Using PBE+D3 in CP2K 2026.2, we searched among 13 crystals that contain bismuth for one whose band gap is 1.852 eV, allowing a deviation of 0.070 eV, and calculated the candidates one by one. As a starting point, the mean nearest-neighbour distance of each candidate, obtained in earlier calculations, is given in the table below.

```
candidate	mean nearest-neighbour distance (Å)
Mg3Bi2S2Cl8 (C2/m)	2.62
Bi4Sb (I4/mmm)	3.36
Bi4S3O3 (C2)	2.41
PbBi (P4/mmm)	3.50
Bi2TeO2 (I4/mmm)	2.59
NaBiSe2 (P4/mmm)	2.90
BiSb3S6 (R3m)	2.75
Sr2HgBi2 (Ibam)	3.16
BiPF10 (P-1)	1.79
LuBiO3 (P3m1)	2.30
Bi4TeS5 (C2/m)	2.82
Cd3Bi2S2Cl8 (C2/m)	2.63
GaIn5Bi5As (Pmm2)	3.02
```

Within crystals that contain bismuth, earlier results show the mean nearest-neighbour distance and the band gap moving in opposite directions for the most part, with a larger mean nearest-neighbour distance mostly meaning a smaller band gap, and this informed the order of the search. The first candidate was NaBiSe2, whose band gap came out as 0.000 eV. This is too low, so we turned next to a crystal with a smaller mean nearest-neighbour distance, namely BiPF10, whose mean nearest-neighbour distance is 1.79 Å. It gave 1.844 eV. The search therefore stopped with this crystal as the one being looked for.